Which pressure brings the lattice parameter a of KLaZr2O6 (I-42m) to 5.6091 Å, within 0.0030 Å? Calculations with LDA in GPAW can answer this. Runs are possible at 0, 1.5, 3 and 4.5 GPa and at no other settings.

At 0 GPa, the calculation gives 5.6424 Å. At this point the result is too high. It is known that pressure usually shortens the lattice parameters, so the search moves to 1.5 GPa. This gives 5.6244 Å. Drawing a straight line through the two most recent points puts the target near 2.8 GPa, so the next run is at 3 GPa, the closest setting available, and it yields 5.6071 Å. With the result inside the tolerance, the search stops at this point.